The question is at which pressure the lattice parameter c of AlGa3As2P2 (Cm) reaches 6.90 Å, within 0.01 Å. I answered it with GFN1-xTB calculations in tblite 0.8.0. The setup allows runs at 0, 1, 2 and 3 GPa and at no other settings.

The first setting is 0 GPa. The result is 6.94 Å. The value so far is too high. Since pressure usually shortens the lattice parameters, the next run was 2 GPa, which gave 6.87 Å. From a straight line through the last two points, the target falls at about 1.1 GPa. At 1 GPa, the nearest setting, the result is 6.90 Å. That meets the target: at 1 GPa the value is 6.90 Å, after three runs.